**Locating the biaxial strain in the (001) plane that gives HfTiSi2O8 (I-4m2) a chosen band gap**

Calculations with PBEsol, run in Quantum ESPRESSO, are used to find the biaxial strain in the (001) plane at which HfTiSi2O8 (I-4m2) has a band gap of 2.445 eV to within 0.020 eV. Each structure had first been relaxed with PBE. The choice of setting is confined to -2.4, -1.2, 0, +1.2 and +2.4 %.

A first run at −2.4 % yields 2.669 eV. An extreme setting was tried first and gave too high a value. The remaining options all lie on one side, so 0 % comes next: 2.509 eV. The straight line through the two most recent runs meets the target at about +1.0 %. At +1.2 %, the nearest setting, the result is 2.433 eV. That is close enough to 2.445 eV, and the search finishes here.